The biaxial strain in the (001) plane is sought at which PtRu (P4/mmm) has a Fermi velocity of 4.899 ×10⁵ m/s (tolerance 0.010 ×10⁵ m/s). Runs are done with PBEsol in VASP 6.6.1. Only -1.6, -0.8, 0, +0.8 and +1.6 % are available as settings for the runs.

A first run at -1.6 % gives a value of 4.949 ×10⁵ m/s. Setting 0 % was chosen next. The first run, at the end of the available range, had given a value above the target, which leaves only settings on one side. The run with 0 % gives 4.839 ×10⁵ m/s. A straight line through the last two runs reaches the target at about -0.87 %. The nearest available setting, -0.8 %, gives 4.905 ×10⁵ m/s. The search ends here, since the result is close enough to the target. Total: three runs.